Volume per atom of MgZnCdO3 (P3m1) as a function of strain along [0001] under uniaxial stress

For MgZnCdO3 (P3m1), the strain along [0001] under uniaxial stress is varied until the volume per atom is within 0.010 Å³ of 13.910 Å³. The runs use PBE in VASP. Results can be obtained for 0, +1.5, +3 and +4.5 %, and for no setting in between or beyond.

At 0 %, the first calculation gives 13.745 Å³.

The next run uses +3 % and gives 13.912 Å³. It was chosen because the value so far is too low and stretching a crystal usually gives it more volume.

This meets the target within the tolerance. The search ends after two runs.

From interpolation between the calculated points, 13.910 Å³ corresponds to roughly +2.96 %.